At which share of Ga replaced by Ti does the mean nearest-neighbour distance of AlGa3O6 (R3) reach 1.9223 Å within 0.0010 Å? Determined by calculations with MACE-MPA-0 in MACE. Of all settings, only 0, 33.3, 66.7 and 100 % can be used for runs.

The first run, at 100 %, gives 1.9508 Å. The first run used the extreme setting, and its value was too high, so only settings on one side remain. Next is 33.3 %, giving 1.9272 Å. Still short of the target after a step the right way. At 0 %, further on, the result is 1.9223 Å. The search is complete after three runs, as this result lies within tolerance.

The runs described above, in order:

| share replaced (%) | mean nearest-neighbour distance (Å) |
|---|---|
| 100 | 1.9508 |
| 33.3 | 1.9272 |
| 0 | 1.9223 |